I had 9 crystals of space group P3m1 that contain arsenic and wanted one with a minimum direct gap of 0.995 eV, give or take 0.050 eV. Using LDA in GPAW 26.7.0, I calculated the minimum direct gap for one candidate after another. All structures were first relaxed with PBEsol, and the calculations start from those.

Here is the mean atomic mass of each candidate, known in advance:

| candidate | mean atomic mass (u) |
|---|---|
| Al3Sb2As | 67 |
| In6AsP5 | 77 |
| GaAl3As4 | 56 |
| Al6AsP5 | 33 |
| AlGa2As2P | 58 |
| Al2SbAs | 63 |
| Ga6AsP5 | 54 |
| Al2GaAs2P | 51 |
| AuAsTe2 | 132 |

Among crystals of space group P3m1 that contain arsenic, earlier results suggest that a higher mean atomic mass mostly goes with a smaller minimum direct gap. That gave me a way to choose.

First up is Al2GaAs2P, with a minimum direct gap of 1.293 eV.

That is too high, so next comes a crystal with a higher mean atomic mass: Al2SbAs, with 63 u. It gives 0.222 eV.

By a straight line through the last two points, the target should lie at a mean atomic mass near 54 u. I chose Ga6AsP5 (54 u) and got 1.253 eV.

The linear estimate from the last two results is a mean atomic mass of about 56 u. GaAl3As4, with 56 u, is nearest among those left and gives 0.995 eV.

This crystal fits the target of 0.995 eV, and I stopped there after four runs.